# Finding the strain along [111] under uniaxial stress that gives Mg2CdAg (Heusler) a chosen density

Which strain along [111] under uniaxial stress gives Mg2CdAg (Heusler) a density of 6.238 g/cm³, within 0.008 g/cm³? We answer this with LDA calculations in SIESTA 5.4.2. We treat the settings as a discrete list: -2, -1, 0, +1 and +2 %. A run at any value outside this list is not possible.

The first run, at +2 %, gives 6.074 g/cm³. The last value is too low, and stretching a crystal usually lowers its density. So we step to +1 %, where the calculation returns 6.115 g/cm³. A linear estimate from the last two runs points to about -2.0 %. We run at -2 %, the closest setting we have, and get 6.240 g/cm³. This result meets the target within the tolerance, and the search ends.